# NiCu2Sn (Amm2): setting the density by biaxial strain in the (001) plane

At which biaxial strain in the (001) plane does the density of NiCu2Sn (Amm2) reach 9.058 g/cm³, within 0.020 g/cm³? Calculations with PET-OMat-S in UPET answer this. At settings other than -2, -1, 0, +1 and +2 %, no runs can be done.

At 0 %, the first run gives 9.131 g/cm³. The value so far is too high. Since stretching a crystal usually lowers its density, the next run moves to +2 %, which gives 8.963 g/cm³. Following a straight line through the last two runs leads to about +0.9 %. At +1 %, nearest to that, the result is 9.046 g/cm³. This falls within the tolerance, so the search for 9.058 g/cm³ ends with three runs.